## Searching crystals of space group R-3m for a chosen Debye temperature

Which of 13 crystals of space group R-3m has a Debye temperature of 506.53 K, within 20.00 K? We calculated the Debye temperature one candidate at a time with MACE-MPA-0 in MACE.

The candidates and their known mean atomic mass are as follows.

\begin{tabular}{lr}
\hline
candidate & mean atomic mass (u) \\
\hline
K2SrC2O6 & 26.0 \\
Mn2GaTlNi4 & 77.3 \\
Eu2Al3In & 83.3 \\
Mg4InSb & 55.6 \\
KDyTe2 & 114.2 \\
Al4Ga3Tl & 65.2 \\
YSc2InN4 & 43.7 \\
LiAsO2 & 28.5 \\
Lu2BiSb & 170.2 \\
Hf5C4N & 95.5 \\
RbLi6BiO6 & 30.9 \\
Hf5Si4N & 101.9 \\
GeB4 & 23.2 \\
\hline
\end{tabular}

Earlier results for crystals of space group R-3m show that those with a higher mean atomic mass mostly have a lower Debye temperature, which guides the choice among these candidates. We started with Mg4InSb, which gives 229.14 K. The value is below the target, and the next candidate therefore has a lower mean atomic mass. For GeB4, with 23.2 u, the result is 643.61 K. A linear estimate from the last two results points to a mean atomic mass of about 33.9 u. Among those left, RbLi6BiO6 (30.9 u) is closest, with a result of 503.76 K. This lies within the tolerance around the target of 506.53 K, so this crystal is the one sought, found after three runs.